# Which biaxial strain in the (001) plane sets the mean nearest-neighbour distance of La2Ti2O7 (Fd-3m) to a given value

Target: mean nearest-neighbour distance of La2Ti2O7 (Fd-3m) equal to 2.0601 Å within 0.0010 Å, varying biaxial strain in the (001) plane. Method PBEsol, code unnamed. The setting can only take the values -1, 0, +1 and +2 %.

The initial calculation at 0 % gives 2.0536 Å. The last value is too low, and stretching a crystal usually moves its atoms apart. The next setting is therefore +2 %, with a result of 2.0663 Å.

From a linear estimate the target lies at about +1.0 %, so next is +1 %, the closest available. It gives 2.0599 Å. This meets the target within the tolerance. Total: three runs.